Search over biaxial strain in the (0001) plane for a target minimum direct gap of MoS2 (R3m)

Using PySCF with PBE, we change the biaxial strain in the (0001) plane for MoS2 (R3m) until its minimum direct gap lies within 0.01 eV of 1.91 eV. Structures were relaxed beforehand with PBE+D3(BJ). Only -3, -2, -1 and 0 % are available as settings for the runs.

A first calculation at −3 % yields 2.09 eV. Since the first run, at an extreme setting, came out too high, the search can only move in one direction. −2 % is next and yields 2.04 eV.

A straight line through the last two results points to roughly +0.6 %. We take 0 %, the nearest setting available, and get 1.79 eV. A linear estimate based on the last two runs gives about −1.0 %. The closest setting available is −1 %, with 1.91 eV. The result is close enough to 1.91 eV, and the search ends here.